This record follows a search through 15 crystals of two elements for a volume per atom of 35.5 Å³, within 0.7 Å³. Each candidate is calculated in turn with rev-vdW-DF2, using VASP 6.6.1.

For all candidates the mean atomic mass is already known. It is listed here.

| candidate | structure | mean atomic mass (u) |
|---|---|---|
| HfB2 | P6/mmm | 66.70 |
| CrB | I4_1/amd | 31.40 |
| SiC | NiAs type | 20.05 |
| HgI | I4/mmm | 163.75 |
| Sn6O | P-31m | 104.04 |
| WO3 | P6/mmm | 57.96 |
| PtRu2 | CdI2 type | 132.41 |
| CuSn | NiAs type | 91.13 |
| ReTe2 | CdI2 type | 147.14 |
| CuTe | rock salt | 95.57 |
| HS | P4_12_12 | 16.53 |
| Ni2Pt | I4/mmm | 104.16 |
| CdO | P4/nmm | 64.20 |
| Ge7Pb | Amm2 | 89.45 |
| PdS2 | Pbca | 56.85 |

In earlier results for crystals of two elements, the volume per atom was mostly larger when the mean atomic mass was higher. The next candidate is chosen with this in mind.

First we calculate PtRu2, which gives 14.2 Å³.

Too low. Moving to a higher mean atomic mass, the search takes HgI, at 163.75 u, which returns 35.4 Å³.

The search therefore ends with this crystal.